Finding the pressure that gives PtSiSnC (P3m1) a chosen density

For PtSiSnC (P3m1), the question is which pressure gives a density of 9.441 g/cm³ within 0.040 g/cm³. It is answered with PET-OMat-S calculations, run in UPET 0.3.1. Runs are possible at 0, 3, 6, 9 and 12 GPa, and not at any setting in between.

A first run is made at 0 GPa. It gives 8.768 g/cm³. Here the value is too low, and pressure raises the density. This points to 6 GPa as the next setting, which yields 9.236 g/cm³. Following a straight line through the last two runs, the target lies near 8.6 GPa. The next run uses 9 GPa, the nearest setting, and gives 9.443 g/cm³. This is within the tolerance of the target, so the search ends after three runs.